# Locating the strain along [001] under uniaxial stress that yields a desired volume per atom for Sr2ZrSnO6 (I4/m)

For Sr2ZrSnO6 (I4/m), we vary the strain along [001] under uniaxial stress until the volume per atom matches 13.42 Å³ to within 0.01 Å³, calculated with PBEsol in VASP 6.6.1. No setting other than -1.6, -0.8, 0, +0.8 and +1.6 % can be sampled.

A first calculation at 0 % returns 13.51 Å³. -0.8 % is chosen next because the value is too high and stretching a crystal usually gives it more volume. This run gives 13.46 Å³. Drawing a straight line through the last two results points to about -1.44 %. The run at -1.6 %, closest to this, gives 13.42 Å³. This lies within the tolerance, and the search ends after three runs.